Search over biaxial strain in the (001) plane for a given density of states near the Fermi level of CdTe (rock salt)

The question addressed here is at which biaxial strain in the (001) plane the density of states near the Fermi level of CdTe (rock salt) comes to 0.25 states/eV per atom, allowing a deviation of 0.01 states/eV per atom. Calculations with r2SCAN, run in GPAW, are used to answer it. Because runs are possible only at -4.5, -3, -1.5 and 0 %, any setting outside this list lies beyond what the data set can address.

The initial run is made at 0 % and gives 0.34 states/eV per atom. The search began at one end of the settings, where the result turned out too high. Only one direction was left open after that, and the following run, at -3 %, gave 0.30 states/eV per atom. That step moved toward the target without reaching it. Going further in the same direction, the run at -4.5 % gives 0.25 states/eV per atom. As this lies within the tolerance of the target, the search ended at this point.